Tuning the minimum direct gap of Cl (Cmce) by pressure

Goal: find the pressure that brings the minimum direct gap of Cl (Cmce) to 4.535 eV within 0.090 eV, using DD-PBE0 calculations in VASP. The crystal structures were relaxed beforehand with HSE06+D3. Only the following settings can be run: 0, 1.5, 3 and 6 GPa.

The first run, at 3 GPa, gives 4.923 eV.

The result lies above the target. To see which way the value moves, I made a second run at 0 GPa. It comes out at 6.203 eV.

Wrong direction. The next run is at 6 GPa, on the other side, with 4.492 eV.

That meets the target within tolerance. I ended the search after three runs.

For exactly 4.535 eV, interpolation between the runs gives roughly 5.70 GPa.